Target: a volume per atom of 11.41 Å³ (tolerance 0.03 Å³) for MnFeNi5Pt (Pmmm), adjusted through the biaxial strain in the (001) plane. Method: PET-OMat-S, UPET. The computed settings are restricted to -4.5, -3, -1.5 and 0 %.

The search starts at 0 %, with a result of 11.88 Å³. It is known that stretching a crystal usually gives it more volume. As the value so far is too high, the next run used -1.5 % and yielded 11.65 Å³. From a straight line through the previous two runs, the target is expected at about -3.1 %. The next run was therefore made at -3 % and gives 11.41 Å³. The deviation from the target of 11.41 Å³ is within the tolerance, and the search ends after three runs.

The runs are collected below in the order in which they were made.

```
strain (%)  volume per atom (Å³)
0                          11.88
-1.5                       11.65
-3                         11.41
```